The question is which of 10 crystals of three elements has a linear thermal expansion coefficient at 300 K of 53 ×10⁻⁶/K, within 1 ×10⁻⁶/K. The linear thermal expansion coefficient at 300 K is calculated with PBEsol in VASP, one candidate at a time.

For each candidate the bulk modulus is known from earlier calculations and appears in the following table.

\begin{tabular}{lrr}
\hline
candidate & structure & bulk modulus (GPa) \\
\hline
Ca2PCl & R-3m & 38.91 \\
Mg3ZnO4 & Pm-3m & 167.79 \\
LiMg2Ag3 & P-3m1 & 64.97 \\
GaB2P3 & P3m1 & 123.19 \\
TaWN & P4/nmm & 344.81 \\
KNa3F4 & Pm-3m & 42.95 \\
RbBrO3 & R3m & 20.03 \\
Cd4Se3S & Cm & 54.05 \\
Zr2TaB6 & R-3m & 272.85 \\
MgZnSe2 & R3m & 55.35 \\
\hline
\end{tabular}

The choice is guided by earlier results for crystals of three elements, in which the linear thermal expansion coefficient at 300 K is mostly smaller where the bulk modulus is higher.

First, GaB2P3 is calculated, giving 3 ×10⁻⁶/K. Since the result is too low, RbBrO3 is taken next, with its lower bulk modulus of 20.03 GPa. It gives 53 ×10⁻⁶/K. This crystal is therefore the one sought, found after two runs.